Which of the crystals of space group P4/nmm has the wanted band gap

This section searches 9 crystals of space group P4/nmm for one with a band gap of 1.163 eV. A deviation of 0.200 eV is allowed. Each candidate is calculated separately with WC in FLEUR. A relaxation with r2SCAN was done first. The calculations here use the resulting structures. The mean atomic mass is already known for every candidate. It is listed in the table below.

| candidate | mean atomic mass (u) |
|---|---|
| WSiAs | 95.6 |
| Mn2Sb | 77.2 |
| NaMgSb | 56.4 |
| BaClF | 63.9 |
| SrClF | 47.4 |
| ZrAgGe2 | 86.1 |
| CuMo | 79.7 |
| SrAgSCl | 65.8 |
| CaClF | 31.5 |

We use a trend to guide the search. For crystals of space group P4/nmm, earlier results link a higher mean atomic mass to a smaller band gap in most cases.

First, SrClF is calculated. The result is 5.783 eV. The last result is above the target. So I looked for a higher mean atomic mass. CuMo has a mean atomic mass of 79.7 u and gives 0.000 eV. The last two results define a straight line. On this line, the target lies at a mean atomic mass of about 73.2 u. The next candidate is Mn2Sb, with 77.2 u. It gives 0.000 eV. The result falls short of the target. The next crystal needs a lower mean atomic mass. SrAgSCl fits this with 65.8 u. Its result is 1.116 eV. The target of 1.163 eV is met within the tolerance. The search over crystals took four runs.